Search over biaxial strain in the (001) plane for a target lattice thermal conductivity at 300 K of SiGe (zinc blende)

It is to be determined at which biaxial strain in the (001) plane the lattice thermal conductivity at 300 K of SiGe (zinc blende) is 114.88 W/(m K), with a tolerance of 0.20 W/(m K). PET-OMat-S calculations in UPET 0.3.1 are used for this. For this question, results can be obtained at -2.4, -1.6, -0.8 and 0 % only.

A first run was made at −1.6 %, giving 118.34 W/(m K). The result is too high. Since one run does not show which way to go, a second run was made at −2.4 %, giving 118.50 W/(m K). The next run was made on the other side, at −0.8 %, because the last step had gone the wrong way. It gave 116.36 W/(m K). Drawing a straight line through the last two results gives about +0.31 % for the target. At 0 %, the nearest setting available, 114.79 W/(m K) was found. The value is accepted, since it falls within the tolerance of the target. The search ends after four runs.